To find which of 9 crystals of space group Cm has a band gap of 2.32 eV, within 0.10 eV, we run vdW-DF3-opt2 calculations in Quantum ESPRESSO on one candidate at a time.

We start from the mean nearest-neighbour distance values of the candidates, which come from earlier calculations:

| candidate | mean nearest-neighbour distance (Å) |
|---|---|
| Ba3SrCaO5 | 2.5258 |
| BaSr3CaO5 | 2.4706 |
| Au2GeSe3 | 2.4953 |
| Li2GeSe3 | 2.3610 |
| Zn3Al3Sb2AsSe3 | 2.4853 |
| Zn3Al3SbAs2Se3 | 2.4622 |
| Cu2GeSe3 | 2.3862 |
| AlGaW2S8 | 2.3345 |
| Ba2Sr2CaO5 | 2.4987 |

In earlier results for crystals of space group Cm, the band gap mostly rises with the mean nearest-neighbour distance, so a larger mean nearest-neighbour distance points to a larger band gap. This guides our choice.

Starting with Zn3Al3Sb2AsSe3, we get a band gap of 0.43 eV. The result is below the target, so we move to a larger mean nearest-neighbour distance. The crystal Ba3SrCaO5, at 2.5258 Å, gives 2.30 eV. So this is the crystal we wanted, found after two runs.